Selection among crystals of three elements by entropy at 298 K

Which of 14 crystals of three elements has an entropy at 298 K of 23.2 J/(K·mol of atoms), within 0.6 J/(K·mol of atoms), is determined by calculating the entropy at 298 K of one candidate at a time with PBEsol in Quantum ESPRESSO 7.5. Values of mean nearest-neighbour distance for the candidates, as obtained in earlier calculations, are collected below.

```
candidate	structure	mean nearest-neighbour distance (Å)
BaMoO4	I4_1/a	1.933
LiGa2Rh	Heusler	2.590
Sc4Se3S	Pm-3m	2.667
La2SbAs	P4/mmm	3.145
Al2RhIr	P4/mmm	2.582
Mo6SiGe	Pm-3	2.499
Sc4AsP3	Pm-3m	2.645
CdZnS2	P-4m2	2.380
AlCuTe2	I-42d	2.579
Ti2TaB6	R-3m	1.959
KTlO2	R-3m	2.416
ZrAlCu2	Heusler	2.671
NbCu3S4	P-43m	2.315
YTaO4	I4_1/amd	1.918
```

For crystals of three elements, earlier results indicate that the entropy at 298 K is mostly higher where the mean nearest-neighbour distance is larger. This trend is used to select the next candidate.

The first candidate is NbCu3S4, with a calculated entropy at 298 K of 29.3 J/(K·mol of atoms).

As the result lies above the target, BaMoO4 is chosen next for its smaller mean nearest-neighbour distance of 1.933 Å. It yields 25.1 J/(K·mol of atoms).

The result is too high. The next candidate therefore has a smaller mean nearest-neighbour distance: YTaO4, at 1.918 Å, which gives 23.1 J/(K·mol of atoms).

The value is within the tolerance of the target, so this is the crystal that was looked for, and three runs were needed.